# The Young's modulus of crystals that contain germanium compared with a target value

Using MACE-MPA-0 in MACE, we calculate the Young's modulus of 10 crystals that contain germanium one by one until one reaches 57.51 GPa, within 10.00 GPa. The table below lists the volume per atom of each candidate, taken from earlier calculations.

```
candidate          volume per atom (Å³)
Hf2Si3GeN8 (Pm)                  12.749
Ge4TeS3 (Pm-3m)                  22.063
Co2Ni2SiGe3 (P1)                 13.107
Si2Ge2SnPb (Cm)                  26.641
WSiGe (Ibam)                     14.391
TiCo4Ge (P-6m2)                  11.922
PdPt3SiGe (Pmma)                 15.261
Ru2SiGe (Pmn2_1)                 14.394
Co3W3SiGe2 (P-6)                 12.998
Ca2SiGeO6 (Fm-3m)                10.046
```

Within crystals that contain germanium, the Young's modulus has mostly been lower where the volume per atom is larger, according to earlier results. This rule, limited to crystals that contain germanium, steers the choice of candidates. The first candidate is Co3W3SiGe2, with a Young's modulus of 237.63 GPa. Because this is too high, we try PdPt3SiGe, which has a larger volume per atom (15.261 Å³), and obtain 56.59 GPa. The search ends with this crystal, after two runs.